### A target effective electron mass among crystals that contain lead

The search covers 14 crystals that contain lead and seeks an effective electron mass of 0.177 mₑ, within 0.030 mₑ. The effective electron mass of each candidate is calculated separately with GLLB-SC in GPAW 26.7.0. The structures were taken from an earlier relaxation with PBEsol. For each candidate, the minimum direct gap is known from earlier calculations and is given below.

| candidate | structure | minimum direct gap (eV) |
|---|---|---|
| Zn2Pb2Te2SeS | P3m1 | 2.07 |
| HgPbSe2 | P3m1 | 1.22 |
| Pb3TeSeS | I4mm | 0.82 |
| SiPbS4 | I-4 | 1.97 |
| MgPbSeS | R3m | 2.10 |
| Ca2PbF6 | P-3m1 | 7.80 |
| TlPbI2Br | P2_1/m | 3.17 |
| SrPbNF | R3m | 3.16 |
| PbTiO3 | Amm2 | 3.68 |
| Cd3PbTe2Se2 | Cm | 2.00 |
| ZnPb2Se3 | P3m1 | 2.09 |
| ZrPbSeO2 | P4/mmm | 1.94 |
| MgPb2TeSe2 | Imm2 | 1.58 |
| Si2PbN4 | Imma | 1.11 |

Earlier results for crystals that contain lead show that those with a larger minimum direct gap mostly have a larger effective electron mass. This guides the choice of candidates.

The first candidate is Ca2PbF6, with an effective electron mass of 1.154 mₑ. Because the result is too high, MgPbSeS is calculated next. Its minimum direct gap of 2.10 eV is smaller, and it yields 0.310 mₑ. A straight line through the last two results places the target at a minimum direct gap of about 1.20 eV. Of the remaining candidates, HgPbSe2 comes closest with 1.22 eV, and it gives 0.172 mₑ. This crystal matches the target 0.177 mₑ, so the search stops here after three runs.